Longitudinal speed of sound of LiZnAs (half-Heusler) as a function of share of Zn replaced by Cd

At which share of Zn replaced by Cd does the longitudinal speed of sound of LiZnAs (half-Heusler) reach 5.001 km/s, within 0.040 km/s? We answer this with PBEsol calculations in VASP. Runs are restricted to 0, 25, 50, 75 and 100 %, and no other settings can be requested.

Starting at 75 %, the result is 4.393 km/s. The value is too low. With a single point the direction is unclear, so we try 50 %, which gives 4.563 km/s. This moves toward the target without reaching it. Going on to 0 % gives 4.975 km/s. This matches the target of 5.001 km/s within tolerance. The search stops after three runs.